The aim of this numerical experiment is to find the pressure at which the lattice parameter b of Ga2In2Te3Se (Fmm2) reaches 11.0130 Å, within 0.0500 Å, using PBE calculations in VASP. The setup permits computations at 0, 1.5, 3, 4.5 and 6 GPa, and no further settings are included in the series.

The first run, at 4.5 GPa, gives 11.2654 Å.

As the current result is too high and pressure usually shortens the lattice parameters, the search continues on the side this indicates, with 6 GPa. That run gives 11.0433 Å.

With this value inside the tolerance, the search is complete after two runs.